Worked exercise: from a list of 14 crystals of space group Cc, identify one with a band gap of 0.567 eV, give or take 0.100 eV. The calculations use PBE in GPAW and are done one by one. Earlier calculations have provided the formation energy for every candidate. These are collected in the following table.

```
candidate,formation energy (eV/atom)
AlInO3,-2.1506
TiSiN2O,-1.6349
Pb4TeS3,-0.4880
Li2GeS3,-0.9101
Cd3TeSeS,-0.5683
Li2GeSe3,-0.7942
HfSiN2O,-1.7530
HfCO4,-2.1067
ScInTe3,-0.6916
Si2CSO,-0.8005
Cs5KZnSe4,-1.0536
CsGaTeS,-0.9015
Al2GaP3,-0.5613
ZrSiN2O,-1.7550
```

We are guided by earlier results for crystals of space group Cc: within this group, a higher formation energy mostly goes with a smaller band gap. The search opens with Cs5KZnSe4, which gives 1.498 eV. That is too high, so we turn to a crystal with a higher formation energy: Al2GaP3, whose formation energy is -0.5613 eV/atom. It gives 1.681 eV. The result for Al2GaP3 moved away from the target, against the rule of thumb, so the formation energy is not all that counts. The search goes on. Since the value is too high, we choose Pb4TeS3, with a higher formation energy of -0.4880 eV/atom, and obtain 0.528 eV. With this result we have found the crystal sought, and the search ends.